# Matching a desired formation energy within a set of crystals that contain tungsten

We look for a crystal among 10 crystals that contain tungsten whose formation energy is −0.62 eV/atom, to within 0.07 eV/atom. Each candidate is calculated in turn with PBEsol, using Quantum ESPRESSO 7.5. Earlier calculations provide the mean nearest-neighbour distance for every candidate, as summarised below.

```
candidate   structure  mean nearest-neighbour distance (Å)
NbW3C2N2         Pmm2                                2.179
ZrWC             Ima2                                2.391
NbCo6W          P-6m2                                2.451
Ta3W3N4          P4mm                                2.169
WGe3Pb3O12         R3                                1.858
RuWO5            Amm2                                1.880
ReW3             Immm                                2.702
V2RuW         Heusler                                2.604
TaNbW4           Cmmm                                2.724
WMoN2            Imm2                                2.161
```

For crystals that contain tungsten, previous results indicate that the formation energy is mostly higher where the mean nearest-neighbour distance is larger. This trend is used to choose candidates. For TaNbW4, the first crystal calculated, the result is −0.07 eV/atom. The result lies above the target. We therefore move to a smaller mean nearest-neighbour distance and calculate NbCo6W (2.451 Å), which yields −0.15 eV/atom. That is above the target, so we choose NbW3C2N2, whose mean nearest-neighbour distance of 2.179 Å is smaller. It gives −0.58 eV/atom. This crystal is the one sought, and the search ends with three runs in total.